### Finding the strain along [111] under uniaxial stress at which MgTe (rock salt) reached a chosen volume per atom

The question was at which strain along [111] under uniaxial stress MgTe (rock salt) would have a volume per atom of 25.214 Å³, to within 0.030 Å³. Calculations with PBE+D3(BJ) in VASP were used to answer it. Calculations could be done only for the settings -2, -1, 0, +1 and +2 %, and no values between or beyond these were available.

The first setting tried was +1 %, and the result was 25.457 Å³. At this point the value was too high. From physics, stretching a crystal usually gives it more volume. Following this, 0 % was run next and gave 25.327 Å³. A straight line through the last two runs reached the target at about -0.9 %. The nearest available setting was -1 %, which gave 25.201 Å³. This met the target of 25.214 Å³ within the tolerance, so the search was complete.